Calculations with PBE in the unnamed code were run for ZrTa2N3 (P-62m) to find the thickness of a film with (10-10) faces giving a mean nearest-neighbour distance of 2.07 Å, within 0.01 Å. Runs were limited to 4.6, 9.2, 13.7 and 18.3 Å, and the answer was sought among these settings only.

The search began with a run at 13.7 Å and a result of 2.10 Å. This came out too high, but one run alone did not show the direction, so a second run followed at 4.6 Å, giving 2.00 Å. With the target lying between the runs at 4.6 Å and 13.7 Å, the next setting was 9.2 Å. The result was 2.07 Å. With this result inside the tolerance, the search was complete after three runs.